The question is which biaxial strain in the (0001) plane gives NbN (WC type) a volume per atom of 10.910 Å³, with a tolerance of 0.020 Å³. PBEsol calculations in VASP 6.6.1 settle it. Runs are restricted to 0, +0.75, +1.5 and +2.25 %, and the search is confined to these settings.

The first run, at +0.75 %, gives 10.772 Å³.

It is known that stretching a crystal usually gives it more volume. Because the current value is too low, the next run used +1.5 % and obtained 10.905 Å³. Since the result is within the tolerance, the search ends.